At which biaxial strain in the (001) plane does the in-plane stress of MnCuO2 (P-1) come to −3.148 GPa, within a tolerance of 0.300 GPa? This is established through calculations with SevenNet-0 using SevenNet 0.13.0. Calculations can be performed only at the following settings: -2, -1, +1 and +2 %.

An initial calculation at +1 % yields 1.353 GPa. The result so far is too high. The relation that more stretching needs more tensile stress determines the side on which the search continues, and the calculation at −2 % yields −3.184 GPa. This value lies within the tolerance, and the search concludes.